# Setting the density of HfTiSi4 (Amm2) through the choice of biaxial strain in the (010) plane

We look for the biaxial strain in the (010) plane that brings the density of HfTiSi4 (Amm2) to 6.32 g/cm³, to within 0.01 g/cm³, with PET-OMAD-S calculations run in UPET. No setting other than -1.5, -1, -0.5 and 0 % can be run.

We start at 0 % and obtain 6.29 g/cm³. The current result is too low. Because stretching a crystal usually lowers its density, the step goes to −0.5 %. It gives 6.32 g/cm³. The result is close enough to 6.32 g/cm³, and the search ends here.